Tuning the change in volume per atom of Ti2Sn (P6_3/mmc) by pressure

This section records a search for the pressure at which the change in volume per atom of Ti2Sn (P6_3/mmc) equals -2.2 % to within 0.3 %. All runs used PBE in CP2K. The answer has to come from runs at 2.5, 5, 7.5 and 10 GPa, as I cannot run at any other setting.

I started at 5 GPa, which gives -4.0 %. Since the result is too low and one run cannot show the direction, I ran a second calculation at 7.5 GPa. The result is -5.8 %. Drawing a straight line through the last two points puts the target at about 2.5 GPa. At 2.5 GPa, the closest available setting, the result is -2.1 %. With this result the search is finished, after three runs in total.